# A search over the biaxial strain in the (11-20) plane for a target mean nearest-neighbour distance of NbCrAlC (P-6m2)

The aim is to find the biaxial strain in the (11-20) plane at which the mean nearest-neighbour distance of NbCrAlC (P-6m2) equals 2.2478 Å to within 0.0007 Å. I use optB88-vdW calculations carried out with CP2K 2026.2. Calculations were feasible at 0, +0.8, +1.6 and +2.4 % and at no other setting.

At 0 %, the first calculation yields 2.2382 Å. At this point my result was too low. It is known that stretching a crystal usually moves its atoms apart, so the next setting I chose was +0.8 %, and it yielded 2.2428 Å. A straight line through the last two runs reaches the target at about +1.67 %. The nearest available setting is +1.6 %, which gives 2.2475 Å. This matches the target of 2.2478 Å within the tolerance, so I stopped the search after three runs.